Target: an effective electron mass of 0.115 mₑ within 0.010 mₑ, among 8 crystals of space group P3. Each candidate is calculated in turn with PBEsol in VASP.

For each candidate, the minimum direct gap from earlier calculations is as follows.

```
candidate      minimum direct gap (eV)
SiGe2SnO8                        2.937
YGaIn4N6                         0.741
TiSi2GeO8                        4.489
SiGePb2O8                        1.354
HfSi2GeO8                        4.589
Ba2SrSi6N2O12                    4.905
Na6S5O                           1.227
ZrSi2GeO8                        4.634
```

Earlier results for crystals of space group P3 show that a larger minimum direct gap mostly goes with a larger effective electron mass. This guides the choice among the candidates.

1. First candidate: TiSi2GeO8, giving 3.109 mₑ.
2. Too high. Next is YGaIn4N6, whose minimum direct gap is smaller at 0.741 eV, giving 0.115 mₑ.

This crystal meets the target 0.115 mₑ within the tolerance and ends the search after two runs.